**Locating the biaxial strain in the (0001) plane that yields a desired mean nearest-neighbour distance for Hf2Se3S (P3m1)**

We determine the biaxial strain in the (0001) plane at which Hf2Se3S (P3m1) attains a mean nearest-neighbour distance of 2.6402 Å to within 0.0020 Å, using r2SCAN+rVV10 in VASP. Only the settings -2, -1, 0, +1 and +2 % are admissible for the calculations.

We start at 0 % and obtain 2.6232 Å. The value obtained so far is too low. It is known that stretching a crystal usually moves its atoms apart, so the search moves to +1 % and obtains 2.6314 Å. A straight line through the last two runs reaches the target at about +2.1 %. The nearest available setting, +2 %, gives 2.6396 Å. This lies within the tolerance, and the search ends after three runs.